The question: at which biaxial strain in the (001) plane does the in-plane stress of K2S3 (Cmc2_1) reach 0.558 GPa, within 0.100 GPa? Calculations with WC in SIESTA answer it. Only the settings -3, -1.5, +1.5 and +3 % are open to us.

The first run, at +3 %, gives 1.132 GPa.

At this point the value is too high. A known fact helps here: more stretching needs more tensile stress. It points the search toward +1.5 %. The value for +1.5 % is 0.607 GPa. This meets the target within the tolerance. The search took two runs.